Which of these 8 crystals of space group C2/m reaches a formation energy of -1.667 eV/atom within 0.030 eV/atom? Running them in turn with PBEsol in GPAW 26.7.0.

Mean nearest-neighbour distance of the candidates, from earlier calculations:

```
candidate	mean nearest-neighbour distance (Å)
Sc3AlIn2N6	2.189
In2Ge2O7	1.836
GeSnTe2	2.996
HfTa3C2	2.192
RbAuI3	2.872
ZrTiS4	2.396
TiTa2NbC4	2.191
Co3Ni2Si10	2.303
```

Earlier results on crystals of space group C2/m: mean nearest-neighbour distance and formation energy mostly rise together. A larger mean nearest-neighbour distance usually means a higher formation energy. This guides which candidate to try.

Started with Sc3AlIn2N6. Got -1.131 eV/atom.

Too high. Next comes In2Ge2O7, whose mean nearest-neighbour distance is smaller at 1.836 Å. Its result is -1.672 eV/atom.

This is the one. We stop here.